Calculations with PBE in CP2K 2026.2 were used to find at which biaxial strain in the (010) plane the effective hole mass of ZrWBi2O8 (C2) came to 0.63 mₑ, within 0.01 mₑ. Relaxed structures were taken from prior PBEsol calculations. The calculations could be set up only at the following settings: -2.4, -1.2, 0, +1.2 and +2.4 %.

A first run was made at 0 %, giving 0.70 mₑ. The value was above the target. With only one run the direction was unknown, so a second run followed at -2.4 %, giving 0.63 mₑ. The result matched the target of 0.63 mₑ within the tolerance, and no further runs were made.